# Which share of Se replaced by Te gives ZnCdSe2 (R3m) the lattice parameter a we want

What share of Se replaced by Te puts the lattice parameter a of ZnCdSe2 (R3m) at 4.134 Å? Within 0.020 Å is good enough. We try settings one by one with LDA in SIESTA 5.4.2. Runs are possible at 0, 25, 50, 75 and 100 %. That's the full list.

First run: 100 %. Result: 4.426 Å. Too high at the extreme setting. So we can drop that end and look only the other way. 50 % is next. The result is 4.293 Å. The value moved toward the target but stopped short. So we try 0 %, further along. It gives 4.125 Å. This one is within the tolerance. So we are finished. It took three runs. Between the runs, an interpolation puts exactly 4.134 Å near 2.7 %.